The search looks among 11 crystals that contain lead for one with a volume per atom of 12.185 Å³, within 1.000 Å³. Each candidate is calculated in turn with PBEsol in VASP. The table below gives the known mean atomic mass of every candidate.

| candidate | mean atomic mass (u) |
|---|---|
| CsNaPb2Br6 (P4/mmm) | 105.0 |
| CdPb2Te2S (P-3m1) | 135.7 |
| Zn4PbS5 (I4/mmm) | 62.9 |
| SiPbP2 (P3m1) | 74.3 |
| Si7PbC8 (F-43m) | 31.2 |
| BaPb (Cmcm) | 172.3 |
| KNaLi6Pb2O8 (P1) | 35.9 |
| Ca2MnPbO6 (I4/m) | 43.8 |
| CuSn2Pb2 (Ccc2) | 143.1 |
| BaZr2PbO6 (I4mm) | 62.3 |
| TiVCu3Pb3 (P4mm) | 113.9 |

Earlier results for crystals that contain lead suggest a rule. A higher mean atomic mass mostly comes with a larger volume per atom. Candidates were chosen with this in mind.

The search begins with SiPbP2, which gives 26.106 Å³. This lies above the target. A lower mean atomic mass is needed. Si7PbC8 has 31.2 u and gives 11.173 Å³. A straight line through the last two results puts the target at a mean atomic mass of about 34.1 u. Of the remaining candidates, KNaLi6Pb2O8 comes nearest, with 35.9 u. It gives 11.988 Å³. The crystal meets the condition. The search took three runs.